The question is which pressure gives Si (Cmcm) a band gap of 0.41 eV, allowing a deviation of 0.01 eV. I answer it with the unnamed plane-wave code, at the PBE level. Calculations can be done at 0, 2, 4, 6 and 8 GPa and at no other settings.

The first run, at 0 GPa, gives 0.51 eV.

I began at an extreme setting, and the value came out too high. That leaves the settings on a single side, and of these I take 2 GPa next. The result is 0.46 eV.

Drawing a straight line through the two latest results, I expect the target at roughly 4.0 GPa. The nearest setting I can use is 4 GPa. It gives 0.42 eV.

This result lies close enough to 0.41 eV, and the search ends after three runs.